The question was which share of Sb replaced by P brings the lattice parameter a of Sr5Sb3O12 (P-1) to 5.6954 Å, give or take 0.0100 Å. I answered it with PBE runs in VASP. We can only run it at 0, 33.3, 66.7 and 100 %.

I started at 100 %. That gave 5.6013 Å. The value from the first run was too low, and that run already used an extreme setting. So the search can only go one way. 66.7 % comes next and gives 5.6953 Å. This lies within the tolerance of the target. The search took two runs.